This section looks for a band gap of 4.833 eV among 10 crystals that contain germanium, with a tolerance of 0.200 eV. Calculations use HSE06 in VASP 6.6.1 and are done one by one. Relaxation of the structures was done earlier with r2SCAN, not with the method used here. For each candidate, the mean atomic mass is known in advance. The values are:

```
candidate,structure,mean atomic mass (u)
MgGeO3,Cmcm,29.0
SiGe,I-4m2,50.4
Sc2Ge2Te4Se,Cm,91.6
Si3Ge3SnC,R3m,54.1
CdGeTeS,R3m,86.2
ZnAg2GeTe2Se2,P1,95.9
Si3Ge3N8,P31c,29.6
Ge2Sb2Te4S,Cm,103.5
SiGeSn2O8,P2/m,38.8
SiGe9,I-4m2,68.2
```

For crystals that contain germanium, a higher mean atomic mass mostly goes with a smaller band gap. The choice of candidate follows this.

The first candidate is ZnAg2GeTe2Se2. Its band gap comes out at 1.059 eV.

Too low. Next is SiGeSn2O8, whose mean atomic mass is lower at 38.8 u. The result is 3.466 eV.

The result falls short of the target. We move to MgGeO3, with a lower mean atomic mass of 29.0 u, and get 4.744 eV.

This is the crystal sought. The search ends after three runs.